## The share of Cu replaced by Ag at which CuGePS (R3m) reaches a target mean nearest-neighbour distance

At which share of Cu replaced by Ag does the mean nearest-neighbour distance of CuGePS (R3m) come to 2.2153 Å, within 0.0030 Å? We determine this with PET-MAD-S 1.6 in UPET 0.3.1. Calculations are possible at 0, 25, 50, 75 and 100 % and at no intermediate or further settings.

At 50 %, the first run yields 2.2504 Å. This lies above the target, and a single run does not show which way to go, so we make a second run at 25 %, which gives 2.2351 Å.

Continuing in the same direction, we calculate at 0 % and get 2.2157 Å. With this value inside the tolerance, no further run is needed.